Finding the right pressure for the change in volume per atom of Ga4Sb3As (Cm)

We looked for the pressure that brings the change in volume per atom of Ga4Sb3As (Cm) to −0.886 %, with a tolerance of 0.100 %, using PBEsol in GPAW. The runs were limited to 0.5, 1, 1.5 and 2 GPa, so no other settings were available to us.

The run at 1 GPa comes out at −1.667 %. This is lower than we want, and we need a second point to see which way to go. At 0.5 GPa we get −0.866 %. That is within the tolerance, so the search stops here. An interpolation between the runs puts the exact value of −0.886 % at about 0.512 GPa.